Here are 9 crystals that contain indium. We want one whose band gap comes to 2.0 eV, within 0.1 eV. Candidates are calculated one after another with HSE06@PBE in GPAW 26.7.0. Before these calculations, the structures had already been relaxed with PBEsol. Each candidate comes with a known mean atomic mass:

```
candidate  structure  mean atomic mass (u)
Al5InN6           R3                    28
InOF            Fddd                    50
AlGa4InP6         Cm                    51
LiInH2F2         R3m                    27
Al2InB5N8      I-4m2                    21
Ga2InP3           Cm                    58
Al4InN5         R-3m                    29
RbInH8N4        P4/n                    19
Al3InP4        I-42m                    40
```

For crystals that contain indium, the mean atomic mass and the band gap tend to move in opposite directions. Earlier results show that a higher mean atomic mass mostly means a smaller band gap. The search follows that hint.

Starting with Al4InN5, we get 4.3 eV. This is above the target. A candidate with a higher mean atomic mass should help, and Ga2InP3 has one, at 58 u. Its result is 1.9 eV. This crystal is the one the search was looking for.